Calculations with PET-OMat-S, carried out in UPET 0.3.1, are used to find the pressure at which NiCu5Sn2 (Amm2) has a lattice parameter c of 9.3525 Å, to within 0.0100 Å. At settings other than 0, 2.5, 5, 7.5 and 10 GPa, no runs could be done.

The search begins at 0 GPa, where the result is 9.5943 Å.

It is known that pressure usually shortens the lattice parameters. With the current value too high, the search therefore moves to 5 GPa, where the result is 9.4468 Å.

A linear estimate from the last two results places the target near 8.2 GPa. The run is made at 7.5 GPa, the closest available setting, and yields 9.3968 Å.

A straight line through the last two runs reaches the target at about 9.7 GPa. The nearest available setting is 10 GPa, which gives 9.3521 Å.

With this value the tolerance is met, and the search is complete.